The aim was to find the strain along [001] under uniaxial stress at which MgO (rock salt) has a minimum direct gap of 8.107 eV, to within 0.010 eV, using G0W0@HSE06 calculations in VASP. Each structure was first relaxed with r2SCAN, and these calculations started from the result. The available runs are restricted to -2, -1, 0, +1 and +2 %, and intermediate settings were not computed.

We started at 0 %, which gives 8.193 eV. This is too high, and since one run does not show which way to go, we made a second run at -1 %, which gives 8.241 eV. From a straight line through the two latest points, the target should lie at about +1.8 %. The closest setting, +2 %, gives 8.006 eV. By a linear estimate from the last two results the target lies near +0.7 %, so the next run was at +1 %, the closest available, giving 8.101 eV. That is close enough to the target, 8.107 eV, and the search stops here after four runs.

A complete list of these runs, in the order in which they were made, is given in the table that follows.

| strain (%) | minimum direct gap (eV) |
|---|---|
| 0 | 8.193 |
| -1 | 8.241 |
| 2 | 8.006 |
| 1 | 8.101 |